## Adjusting biaxial strain in the (0001) plane to obtain a given density for Si8Ge3Sn (P3m1)

I want to find the biaxial strain in the (0001) plane at which Si8Ge3Sn (P3m1) has a density of 3.63 g/cm³, within 0.01 g/cm³. For this, I run PBEsol calculations in GPAW. The protocol allows runs at -2.4, -1.2, 0, +1.2 and +2.4 % and at no other settings.

I start at 0 %. The result is 3.57 g/cm³.
So far the value is too low. It is known that stretching a crystal usually lowers its density. I therefore choose −2.4 % as the next setting and obtain 3.71 g/cm³.
I estimate the target at about −1.0 % with a straight line through the previous two runs. Running at −1.2 %, the nearest setting, I obtain 3.63 g/cm³.
The result lies within the tolerance. I end the search after three runs.

The table below lists all runs described above, in the order in which I made them.

\begin{tabular}{lr}
\hline
strain (\%) & density (g/cm³) \\
\hline
0 & 3.57 \\
-2.4 & 3.71 \\
-1.2 & 3.63 \\
\hline
\end{tabular}